We now ask which of 16 crystals of space group I4_1/amd has an elastic constant C33 of 445.98 GPa, within 10.00 GPa, calculating the elastic constant C33 for one candidate at a time with PBEsol in VASP. Earlier calculations provide the volume per atom for each of the candidates, and we collect these values in the table that follows.

| candidate | volume per atom (Å³) |
|---|---|
| Si | 15.03 |
| ScNO4 | 9.49 |
| NbBiO4 | 15.54 |
| LuVS4 | 22.39 |
| YInN2 | 13.51 |
| TiO2 | 11.35 |
| NbAl | 16.49 |
| SrCrO4 | 15.29 |
| SnSiO4 | 10.70 |
| Si2Ge | 20.83 |
| ZrTiO4 | 12.20 |
| ScSbO4 | 12.97 |
| WB | 10.28 |
| ScPO4 | 10.46 |
| ScAsO4 | 11.60 |
| LuTaO4 | 13.76 |

Earlier results for crystals of space group I4_1/amd show that those with a larger volume per atom mostly have a lower elastic constant C33, and this guides our choice among the candidates. The search opens with ScNO4, whose calculated elastic constant C33 is 489.09 GPa. This is too high, so a crystal with a larger volume per atom is chosen next: SnSiO4, with a volume per atom of 10.70 Å³. It gives 440.88 GPa. This crystal thus meets the target of 445.98 GPa within the tolerance, and the search is complete after two runs.